Using r2SCAN in VASP, we calculate the band gap of ZnHgS2 (Cm) at several settings of the share of Hg replaced by Cd, looking for the one that gives 1.160 eV within 0.060 eV. Runs are available at 0, 33.3, 66.7 and 100 % and at no other settings.

A first calculation at 33.3 % yields 1.338 eV. Since the value is too high and one run gives no direction, we probe at 100 %. This gives 2.045 eV. Since the value moved away from the target, we switch direction and run at 0 %, which gives 1.020 eV. No setting reaches the target within the tolerance. The target of 1.160 eV lies between the results for the neighbouring settings 0 % and 33.3 %, but neither result is close enough. The closest is 0 %, with 1.020 eV. A straight line between the two results reaches the target at about 15 %.